The question is at which biaxial strain in the (0001) plane the minimum direct gap of MgAl2C2 (P-3m1) reaches 2.96 eV, within 0.01 eV, and PBEsol calculations in Quantum ESPRESSO are used to find it. We can run the calculation at -1.2, 0, +1.2 and +2.4 % and at no other setting.

A first calculation at 0 % comes out at 2.94 eV. That is too low, and since a single run does not show which way to go, a second run was made at +2.4 %, giving 2.74 eV. Since the value moved away from the target, -1.2 % on the opposite side comes next and gives 2.96 eV. That falls within the tolerance, so no further runs are needed.